Screening gallium-doped crystals that contain silicon for a target substitution energy

Candidates from 12 gallium-doped crystals that contain silicon are calculated one by one with PBE in GPAW until one has a substitution energy of 0.674 eV within 0.040 eV. Previously calculated changes in volume per atom of the candidates are given in the table below.

```json
[
  {"candidate": "Si5Ge2C", "crystal structure": "R3m", "defect": "Ga-doped, cell of 32 atoms", "change in volume (%)": -0.1},
  {"candidate": "SiGe3", "crystal structure": "P3m1", "defect": "Ga-doped, cell of 32 atoms", "change in volume (%)": 0.2},
  {"candidate": "Si2Ge5Sn", "crystal structure": "P3m1", "defect": "Ga-doped, cell of 32 atoms", "change in volume (%)": -1.6},
  {"candidate": "Co3IrSi4", "crystal structure": "R3", "defect": "Ga-doped, cell of 32 atoms", "change in volume (%)": 0.8},
  {"candidate": "SiGe2C", "crystal structure": "P3m1", "defect": "Ga-doped, cell of 36 atoms", "change in volume (%)": -0.6},
  {"candidate": "SiGe4C", "crystal structure": "P3m1", "defect": "Ga-doped, cell of 24 atoms", "change in volume (%)": -0.3},
  {"candidate": "CoSi2", "crystal structure": "fluorite", "defect": "Ga-doped, cell of 24 atoms", "change in volume (%)": 1.2},
  {"candidate": "SiC", "crystal structure": "Imm2", "defect": "Ga-doped, cell of 30 atoms", "change in volume (%)": 0.8},
  {"candidate": "Si", "crystal structure": "diamond", "defect": "Ga-doped, cell of 32 atoms", "change in volume (%)": 0.6},
  {"candidate": "Si14GePb", "crystal structure": "P-42m", "defect": "Ga-doped, cell of 32 atoms", "change in volume (%)": 0.6},
  {"candidate": "WMoSi4", "crystal structure": "P2", "defect": "Ga-doped, cell of 36 atoms", "change in volume (%)": 0.6},
  {"candidate": "VCoSi", "crystal structure": "half-Heusler", "defect": "Ga-doped, cell of 24 atoms", "change in volume (%)": 1.0}
]
```

Earlier results for gallium-doped crystals that contain silicon show that those with a larger change in volume per atom mostly have a higher substitution energy, which guides the choice.

1. The first candidate, Ga-doped SiGe2C, gives 0.089 eV.
2. The value falls short of the target, so Ga-doped Si, with a larger change in volume per atom of 0.6 %, comes next and gives 0.654 eV.

This result is within tolerance of the target, so this is the crystal sought.